We want the strain along [001] under uniaxial stress at which the uniaxial stress of TiPd (Pmma) reaches −1.6 GPa, within 0.2 GPa. MACE-MPA-0 calculations in MACE 0.3.16 answer this. We restrict the search to the settings we can compute, which are -1, -0.5, +0.5 and +1 %.

At +1 % the calculation gives 1.5 GPa. Here more stretching needs more tensile stress. Our result is too high, so −0.5 % is the sensible next step. It yields −0.8 GPa. A straight line through the last two runs reaches the target at about −1.02 %. The nearest available setting is −1 %. It gives −1.6 GPa. That is close enough to −1.6 GPa, and we stop here after three runs.